Our question: at what share of Cu replaced by Au does the volume per atom of ZnCu3 (P-6m2) reach 16.4 Å³, within 0.2 Å³? We answer it with PBE calculations in VASP. The available settings are 0, 22.2, 44.4, 77.8 and 100 %. No values in between can be computed here.

First try: 100 %. This gives 17.2 Å³. We started at the extreme setting. The value was too high. So we can only move in one direction, and 44.4 % comes next. It gives 14.8 Å³. From a straight line through the last two results, we expect the target near 81 %. The nearest setting on offer is 77.8 %. There we get 16.3 Å³. This is within the tolerance, and the search ends. In total we made three runs.